**Finding the biaxial strain in the (001) plane that gives Sc5InN6 (P2/m) the wanted minimum direct gap**

Using the unnamed code with r2SCAN, I searched for the biaxial strain in the (001) plane at which the minimum direct gap of Sc5InN6 (P2/m) comes to 0.890 eV, within 0.005 eV. Calculations were possible at 0, +0.8, +1.6 and +2.4 %, and at no other settings.

Run 1 at 0 % comes out at 0.912 eV. The value from the first run is too high, and that run used the end setting of the range. So the only settings worth trying are on the opposite side. With +1.6 % the result is 0.849 eV.

The last two runs, joined by a straight line, hit the target at roughly +0.56 %. +0.8 % is the nearest setting I can use, and it gives 0.887 eV. This one is inside the tolerance, and the search ends with three runs.

A summary of each run follows, listed in the order it was done.

| strain (%) | minimum direct gap (eV) |
|---|---|
| 0 | 0.912 |
| 1.6 | 0.849 |
| 0.8 | 0.887 |